Which pressure puts the lattice parameter c of Al2SbP (P3m1) at 6.76 Å, within 0.01 Å? Calculations with PET-MAD-S 1.6 in UPET settle it. Runs are only available at 0, 0.5, 1 and 2 GPa.

First run at 0 GPa, result 6.82 Å.

Since pressure usually shortens the lattice parameters and the value so far is too high, 1 GPa is the next setting to try. It gives 6.79 Å.

Drawing a straight line through the last two results gives about 2.00 GPa. At 2 GPa, the closest setting, the result is 6.76 Å.

Close enough to 6.76 Å, so that ends the search after three runs.